Calculations with HSE06@PBE in GPAW 26.7.0 are used to determine the strain along [010] under uniaxial stress at which Ta2O5 (C2/m) has a band gap of 4.93 eV, to within 0.01 eV. Before these calculations, the crystal structures had been relaxed with PBEsol. It should be kept in mind that the calculations were restricted to -1.6, -0.8, 0, +0.8 and +1.6 %.

Starting at 0 %, the result is 4.99 eV.
This is too high, and a single run does not show which way to go, so a second run is made at -1.6 %. It gives 5.04 eV.
Fitting a straight line to the last two results gives an estimate of about +1.92 %. The nearest available choice is +1.6 %, where the calculation returns 4.93 eV.
This meets the target of 4.93 eV within the tolerance, which concludes the search after three runs.